At what strain along [1-100] under uniaxial stress does the uniaxial stress of ZrCdO3 (R3c) come to 4.9 GPa, within 0.5 GPa? This is settled by calculations with MACE-MPA-0 in MACE 0.3.16. No settings other than -3, -1.5, +1.5 and +3 % were accessible to the calculations.

The initial run at −1.5 % yields −2.6 GPa.
The value so far is too low. Since more stretching needs more tensile stress, the next setting is +3 %, which gives 5.0 GPa.
At +3 %, the result of 5.0 GPa lies within the tolerance, and the search ends after two runs.